Target: a band gap of 0.60 eV for CdTe (zinc blende), within 0.01 eV. Variable: shear strain between [110] and [001]. Method: PBEsol in FLEUR. Runs are available only at 0, +1.5, +3 and +4.5 %.

Run 1 at 0 % yields 0.64 eV.

Run one sat at the edge of the available settings and came out too high. With one side left to search, +1.5 % is next. Result: 0.60 eV. The target is 0.60 eV, and this result is within tolerance. The search ends after two runs.